### Share of Pb replaced by Cd needed for a given lattice parameter a in PbSe (rock salt)

For PbSe (rock salt), the share of Pb replaced by Cd is sought at which the lattice parameter a comes to 6.06 Å (within 0.02 Å). The runs use r2SCAN in the unnamed code. The accessible settings are limited to 0, 25, 50, 75 and 100 %.

A first run at 75 % yields 5.82 Å.

Too low. With one run the direction is unknown, so a second run is made at 100 %. It gives 5.69 Å.

A linear estimate from the last two runs gives about 29 %. The next run uses the nearest setting, 25 %, and gives 6.07 Å.

The target 6.06 Å is met within the tolerance, and the search ends.

In order, the runs were as follows.

\begin{tabular}{lr}
\hline
share replaced (\%) & a (Å) \\
\hline
75 & 5.82 \\
100 & 5.69 \\
25 & 6.07 \\
\hline
\end{tabular}